At which volume per atom does the band gap of Si (diamond) reach 0.71 eV, within 0.01 eV? Calculations with RPBE in the unnamed code answer this. Calculations are available only at the following settings: 18.955, 20.165, 20.166, 20.819 and 20.82 Å³.

A first calculation at 20.166 Å³ yields 0.69 eV.
This is too low, and one run does not show which way to go. A second run at 20.82 Å³ gives 0.74 eV.
The target lies between the results at 20.166 Å³ and 20.82 Å³, so 20.819 Å³ comes next. It gives 0.71 eV.
Here the result meets the tolerance, and the search ends.